### Which of the crystals of space group P4/mmm has the band gap we want

Take 9 crystals of space group P4/mmm. We're looking for a band gap of 2.25 eV, to within 0.09 eV. We compute one candidate at a time, with LAK in VASP 6.6.1. Here is what earlier calculations give for the formation energy of each candidate.

```
candidate   formation energy (eV/atom)
ZrHfSn2O6                        -2.63
VGa                              -0.26
CaAg2IN                          -0.34
HfTiPb2O6                        -2.78
ZrHfC2                           -1.02
La2ScAlO6                        -3.67
Al2NiRu                          -0.73
Sr2CaAsBr3                       -2.13
InNi2Au                          -0.01
```

In crystals of space group P4/mmm, earlier results link the two the other way round. A higher formation energy mostly means a smaller band gap. We let that steer the choice.

We start with Al2NiRu. Its band gap comes out at 0.00 eV. Too low. So next we want a lower formation energy. That's HfTiPb2O6, at -2.78 eV/atom. It gives 2.19 eV. Good. This is the crystal we wanted.